Goal of this workflow: among 12 crystals of four elements, find one whose bulk modulus is within 5 GPa of 54 GPa. The candidates are calculated one at a time in VASP at the PBEsol level. For reference, the candidates and their formation energies from earlier calculations are:

| candidate | structure | formation energy (eV/atom) |
|---|---|---|
| MgZr2N3Cl | P4/mmm | −1.5488 |
| Al4InAs2P3 | Imm2 | −0.4396 |
| Mg3Be2Se4S | I-4m2 | −1.0176 |
| AlCd2AgS4 | I-42m | −0.6900 |
| Na2SbPN4 | I-4 | −0.3353 |
| Zn3CdSe2S2 | R3m | −0.6809 |
| ScNbGe2O8 | I-4m2 | −2.4076 |
| MgZn2SeS2 | Imm2 | −0.9352 |
| AlIn3Sb2As2 | C2 | −0.1578 |
| Na3CaYTe4 | P-43m | −0.9490 |
| Ti2ZnCdO6 | R3 | −2.4180 |
| BeHg2Te2S | Imm2 | −0.2027 |

Earlier results for crystals of four elements show that those with a higher formation energy mostly have a lower bulk modulus. This guides which candidate to try next.

1. Our first calculation is for Zn3CdSe2S2, with a result of 67 GPa.
2. Too high, so we pick a candidate with a higher formation energy. Na2SbPN4 has −0.3353 eV/atom and gives 92 GPa.
3. The rule of thumb did not hold for Na2SbPN4, whose result moved away from the target. So formation energy alone does not decide it. We need to come down, so we try AlIn3Sb2As2, whose formation energy of −0.1578 eV/atom is higher. The calculation gives 51 GPa.

That matches 54 GPa within the tolerance, so this crystal is the one, found after three runs.